## Search among crystals that contain hafnium for a given band gap

Which of 11 crystals that contain hafnium has a band gap of 0.86 eV, within 0.10 eV? This was determined by calculating the band gap of one candidate at a time in VASP with PBEsol.

The mean atomic mass is already known for every candidate and is listed below.

| candidate | structure | mean atomic mass (u) |
|---|---|---|
| Hf2GeO6 | Immm | 58.4 |
| HfW2GeO8 | Immm | 62.2 |
| HfTi3Se5O3 | Pmm2 | 63.7 |
| HfAl2PbO6 | P4/mmm | 53.6 |
| HfNb7N8 | Cmmm | 58.8 |
| Y2HfGeO7 | Cm | 49.2 |
| ZrHfO4 | P2_1/c | 55.6 |
| HfGeO4 | I4_1md | 52.5 |
| Hf2Ta3Nb2C7 | I4mm | 83.6 |
| Hf5C4N | R-3m | 95.5 |
| Sr2HfSnO6 | P4/mcc | 56.8 |

For crystals that contain hafnium, earlier results show that a higher mean atomic mass mostly goes with a smaller band gap. This was used to guide the choice. A first calculation for Sr2HfSnO6 yields 3.58 eV. This is too high, so a crystal with a higher mean atomic mass is taken next: HfTi3Se5O3, with a mean atomic mass of 63.7 u. It gives 0.00 eV. The linear estimate based on the last two points gives a mean atomic mass of about 62.0 u. Among the candidates not yet calculated, HfW2GeO8 is closest at 62.2 u. It gives 0.00 eV. The value is too low. A candidate with a lower mean atomic mass, Hf2GeO6 at 58.4 u, was calculated next and yields 0.81 eV. This is therefore the crystal that was being looked for, with the target of 0.86 eV met within tolerance.